At which pressure does the band gap of Tl3AsS3 (R3m) come to 1.072 eV, within 0.030 eV? This is determined here with r2SCAN calculations carried out in VASP. Only the settings 0, 2, 4 and 6 GPa are available for the runs.

The first calculation, at 6 GPa, gives 0.630 eV.

With the first run at an extreme setting and its value too low, all remaining choices lay on one side. Of these, 2 GPa was taken next. Its result was 1.056 eV.

The value now agrees with the target of 1.072 eV within the tolerance, and the search is complete after two runs.